**Which biaxial strain in the (001) plane gives FeNi (P4/mmm) the maximum atomic spin moment we want?**

At which biaxial strain in the (001) plane does the maximum atomic spin moment of FeNi (P4/mmm) reach 2.549 μB, within 0.007 μB? We answer this with PBEsol calculations in GPAW 26.7.0. The available runs cover -2.4, -1.2, 0, +1.2 and +2.4 %, and no other settings.

Starting at −2.4 %, we obtain 2.435 μB. With 0 %, the next run gives 2.533 μB. This is the only direction left, because the first run used the last setting at one end of the range and its value was too low. We are closer now, but still short of the target. Going further to +2.4 % gives 2.600 μB. Since the results at 0 % and +2.4 % bracket the target, we try +1.2 %, which lies between them, and get 2.569 μB. So 0 % and +1.2 % bracket the target of 2.549 μB, yet neither result is close enough. The nearer one is 0 %, giving 2.533 μB. If we draw a straight line between the two results, it reaches the target at roughly +0.5 %.